Which of 14 films with (10-10) faces has an electron affinity of 2.98 eV, within 0.10 eV? To answer this, the electron affinity is calculated for one candidate at a time with PBE0@PBE in GPAW 26.7.0. All crystal structures were relaxed beforehand with PBE.

The table below gives the band gap of each candidate, taken from earlier calculations.

| candidate | crystal structure | film | band gap (eV) |
|---|---|---|---|
| CdS(10-10) | wurtzite | 7.3 Å | 3.209 |
| CdTe(10-10) | – | 12 Å, Te at the surface | 2.510 |
| MgCd2O3(10-10) | P-3m1 | 5.6 Å | 2.552 |
| ZnSe(10-10) | – | 10 Å, Se at the surface | 3.348 |
| BN(10-10) | wurtzite | 8.8 Å | 5.925 |
| AlP(10-10) | wurtzite | 10.1 Å | 3.260 |
| C(10-10) | P6_3/mmc | 4.4 Å, H-capped | 4.100 |
| Al2GaB3P3N3(10-10) | P31m | 4.8 Å | 3.032 |
| ZnO(10-10) | wurtzite | 5.7 Å | 3.701 |
| ZnTe(10-10) | wurtzite | 3.8 Å | 3.664 |
| Ca2PbF6(10-10) | P-3m1 | 13.9 Å | 6.884 |
| SiGe(10-10) | wurtzite | 6.8 Å, H-capped | 2.314 |
| GaN(10-10) | wurtzite | 11.2 Å | 3.304 |
| ZnS(10-10) | P6_3mc | 7.8 Å | 2.751 |

The choice is guided by earlier results for films with (10-10) faces: within that group, those with a larger band gap mostly show a smaller electron affinity.

First, Ca2PbF6(10-10) is calculated, giving an electron affinity of 1.34 eV.

Too low, so the search moves to a smaller band gap. C(10-10), at 4.100 eV, yields 0.50 eV.

The result for C(10-10) moved away from the target, against the rule of thumb, so band gap is not all that counts. The search continues. Since the result falls short of the target, SiGe(10-10) is chosen next for its smaller band gap of 2.314 eV. Its value is 2.95 eV.

The search therefore ends here, after three runs, with this crystal as the answer.